### Comparing crystals of two elements against a target mean nearest-neighbour distance

Which of 10 crystals of two elements has a mean nearest-neighbour distance of 1.645 Å, within 0.020 Å? The mean nearest-neighbour distance is calculated for one candidate at a time, with r2SCAN+rVV10 in VASP. The candidates and their known values of the mean atomic mass are given below.

```
candidate   structure  mean atomic mass (u)
Nb3Al           Pm-3n                  76.4
AuCl3          P2_1/c                  75.8
ScCd        CsCl type                  78.7
SiSn               Cm                  73.4
CuI            P4/nmm                  95.2
GeH2       P2_12_12_1                  24.9
TaAl        CsCl type                 104.0
SiGe2            P3m1                  57.8
MnCo3      Cu3Au type                  57.9
IrRu4           P-3m1                 119.3
```

Among crystals of two elements, a higher mean atomic mass mostly goes with a larger mean nearest-neighbour distance, according to earlier results. The search uses this to choose the next candidate.

Calculating MnCo3 first gives a mean nearest-neighbour distance of 2.541 Å. Since the value is too high, we turn to GeH2, with a lower mean atomic mass of 24.9 u. The result is 1.650 Å. This is the crystal that was sought, and no further candidates need to be checked.